# Searching crystals that contain lithium for a given electronic permittivity

Consider 10 crystals that contain lithium. Using PBE in VASP 6.6.1, we calculate the electronic permittivity candidate by candidate until one reaches 4.1 within 0.1. Earlier calculations give the minimum direct gap of each candidate, as listed in the table below.

<table>
<tr><th>candidate</th><th>minimum direct gap (eV)</th></tr>
<tr><td>LiGeBO4 (I-4)</td><td>4.867</td></tr>
<tr><td>LiCl (zinc blende)</td><td>5.973</td></tr>
<tr><td>Sr2Li2Mg2O5 (P-3m1)</td><td>3.631</td></tr>
<tr><td>LiAuCl2 (R-3m)</td><td>1.411</td></tr>
<tr><td>LiI (wurtzite)</td><td>4.384</td></tr>
<tr><td>LiTaO3 (Amm2)</td><td>3.619</td></tr>
<tr><td>LiScAs2O7 (C2)</td><td>3.554</td></tr>
<tr><td>LiLaTi2O6 (P4/mmm)</td><td>2.200</td></tr>
<tr><td>LiInS2 (I-42d)</td><td>2.167</td></tr>
<tr><td>Li2NbPO6 (R3)</td><td>3.273</td></tr>
</table>

For crystals that contain lithium, earlier results indicate that minimum direct gap and electronic permittivity mostly run against each other. A larger minimum direct gap tends to mean a smaller value of electronic permittivity, and we let this steer the search. The first candidate is Sr2Li2Mg2O5, and its electronic permittivity comes out as 3.6. Since the result is too low, we choose Li2NbPO6, whose minimum direct gap of 3.273 eV is smaller. The calculation gives 4.1. This crystal is therefore the one we were looking for.